At which strain along [0001] under uniaxial stress does the minimum direct gap of BN (wurtzite) reach 7.709 eV, within 0.050 eV? PBEsol calculations in GPAW answer this. The set of possible settings consists of 0, +1.2, +2.4 and +3.6 % and nothing in between.

We begin with +1.2 %. The result is 8.165 eV. This exceeds the target, and one point cannot tell the direction. A second run at +3.6 % gives 7.238 eV.

A linear estimate puts the target at about +2.4 %. The closest available setting is +2.4 %, which yields 7.709 eV. That is close enough to the target 7.709 eV, and the search ends. It takes three runs in total.